The aim is to find the strain along [110] under uniaxial stress that brings the density of LuGa5Co (P4/mmm) to 8.49 g/cm³ within 0.01 g/cm³. We calculate this with PBEsol in GPAW. We compute this quantity only at -1.6, -0.8, 0, +0.8 and +1.6 %.

Starting at -0.8 %, we obtain a value of 8.55 g/cm³.

With the current value too high, we turn to +0.8 %, because stretching a crystal usually lowers its density. This run yields 8.49 g/cm³.

This result lies within the tolerance, and the search ends.